Crystals that contain cobalt: search for a crystal with the required density of states near the Fermi level

The task was to find which of 16 crystals that contain cobalt has a density of states near the Fermi level of 0.88 states/eV per atom, within 0.03 states/eV per atom. The density of states near the Fermi level was calculated for one candidate at a time with PW91 in SIESTA. The table below gives the known mean atomic mass for every candidate.

```json
[
  {"candidate": "CoNiSn2", "structure": "Pnnm", "mean atomic mass (u)": 89},
  {"candidate": "CoNiSi2", "structure": "Pmn2_1", "mean atomic mass (u)": 43},
  {"candidate": "InCoO3", "structure": "P6_3/mmc", "mean atomic mass (u)": 44},
  {"candidate": "VCo2MoP4", "structure": "P-6m2", "mean atomic mass (u)": 49},
  {"candidate": "Co2AuSn", "structure": "P-6m2", "mean atomic mass (u)": 108},
  {"candidate": "TaCo3", "structure": "Cu3Au type", "mean atomic mass (u)": 89},
  {"candidate": "TiCoSi2Ge2", "structure": "R3m", "mean atomic mass (u)": 51},
  {"candidate": "Al2CoRu", "structure": "I4/mmm", "mean atomic mass (u)": 53},
  {"candidate": "Li2MnCoO4", "structure": "I-4m2", "mean atomic mass (u)": 24},
  {"candidate": "Co4SiGe", "structure": "P-6m2", "mean atomic mass (u)": 56},
  {"candidate": "Co2NiIr", "structure": "Pmmm", "mean atomic mass (u)": 92},
  {"candidate": "ZrCoNi2Si4", "structure": "Pm", "mean atomic mass (u)": 47},
  {"candidate": "Co2PI", "structure": "P-6m2", "mean atomic mass (u)": 69},
  {"candidate": "CoPd", "structure": "R-3m", "mean atomic mass (u)": 83},
  {"candidate": "CoAuSi2", "structure": "Pmn2_1", "mean atomic mass (u)": 78},
  {"candidate": "CoNiSi4", "structure": "R-3m", "mean atomic mass (u)": 38}
]
```

Among crystals that contain cobalt, earlier data showed mean atomic mass and density of states near the Fermi level mostly rising together: a higher mean atomic mass usually meant a higher density of states near the Fermi level. Candidates were picked accordingly.

Co2NiIr was calculated first. Its density of states near the Fermi level came out at 1.50 states/eV per atom.

Since the value exceeded the target, Al2CoRu was chosen for its lower mean atomic mass of 53 u. The result was 0.54 states/eV per atom.

The last two results, joined by a straight line, indicated a mean atomic mass of roughly 67 u. The next candidate was Co2PI (69 u), giving 0.86 states/eV per atom.

This crystal satisfied the criterion, and the search was closed.